The question is which of 12 crystals that contain indium has a transverse speed of sound of 2.18 km/s, within 0.07 km/s. I calculated candidates one at a time using PET-OMat-S in UPET 0.3.1. From earlier calculations I have the mean nearest-neighbour distance for every candidate:

| candidate | structure | mean nearest-neighbour distance (Å) |
|---|---|---|
| Y2InN3 | C2/m | 2.409 |
| AlGa2InSb4 | P-4m2 | 2.723 |
| Al2InBi3 | P3m1 | 2.819 |
| InPtSn | P4/mmm | 2.801 |
| Al3In2As5 | R3m | 2.515 |
| AlInAg2Te4 | I-4 | 2.724 |
| InNi4Ge | P-6m2 | 2.438 |
| Ga3InP4 | P3m1 | 2.408 |
| AlInAuAs3 | Cm | 2.525 |
| AlInAs2 | P-4m2 | 2.542 |
| GaIn3As2N2 | Pm | 2.265 |
| AlIn3SbAs3 | R3m | 2.658 |

For crystals that contain indium, earlier results point to a pattern: a larger mean nearest-neighbour distance usually comes with a lower transverse speed of sound. That is what I went by here.

The search starts at Y2InN3, whose transverse speed of sound is 3.51 km/s.

That is too high, so next is a crystal with a larger mean nearest-neighbour distance: AlInAg2Te4, with 2.724 Å. It gives 1.64 km/s.

The linear estimate from the last two points gives a mean nearest-neighbour distance of about 2.633 Å. Of the remaining crystals, AlIn3SbAs3 comes closest at 2.658 Å, with 2.19 km/s.

This crystal is the match, and the search is finished after three runs.